The aim was to find the share of Al replaced by Ga that brings the mean nearest-neighbour distance of AlCdBiTe (R3m) to 2.7413 Å, within a tolerance of 0.0010 Å, on the basis of HSE06 calculations carried out in the unnamed plane-wave code. Runs can be carried out only at 0, 33.3, 66.7 and 100 %, with no intermediate settings.

The search starts at 33.3 % with a result of 2.7332 Å. Being too low, this value called for a second run to establish the direction, and at 66.7 % we find 2.7392 Å. The last step went in the right direction but not far enough, so we continued further to 100 %, which gives 2.7443 Å. Neither 66.7 % nor 100 %, which are adjacent among the available settings, brings the result within the tolerance, even though the target of 2.7413 Å lies between their results. The closest is 66.7 %, with 2.7392 Å. On a straight line between the two results, the target would be reached at about 80 %.